### Selecting from crystals that contain scandium by band gap

The target is a band gap of 1.88 eV, with a tolerance of 0.08 eV, among 14 crystals that contain scandium. Each candidate is calculated in turn with SCAN in VASP. All structures were first relaxed with PBEsol, and these relaxed structures were used here. The following table lists the known mean atomic mass of each candidate.

```
candidate	structure	mean atomic mass (u)
ScTlSeS	P2_1/m	90.1
YScIn2N4	Cmmm	52.4
Y2ScInN4	P4mm	49.2
ScAlN2	C2/m	25.0
YSc2N3	I4/mmm	36.8
Sc3Al2InN6	P3m1	32.3
Sc2GaInSe6	P-6m2	74.8
Sr2ScTaO6	C2/c	49.7
ScAuSe2	P3m1	100.0
ScVGa2	Pmmm	58.8
GdScTe2	R-3m	114.4
Sc3HfN4	Pm-3m	46.2
YScN2	P4/mmm	40.5
Sc3AlN4	P2_1/m	27.2
```

Guided by earlier results for crystals that contain scandium, the search assumes that a higher mean atomic mass mostly means a smaller band gap.

First in line is GdScTe2, with a band gap of 0.00 eV. The result falls short of the target. Moving to a lower mean atomic mass, the next candidate is Sc2GaInSe6 (74.8 u), which gives 0.00 eV. Too low. The search turns to Sc3AlN4, whose mean atomic mass of 27.2 u is lower, and finds 0.64 eV. With the result too low, ScAlN2 follows, having a lower mean atomic mass of 25.0 u. It gives 1.90 eV. This crystal is the one that was looked for, found after four runs.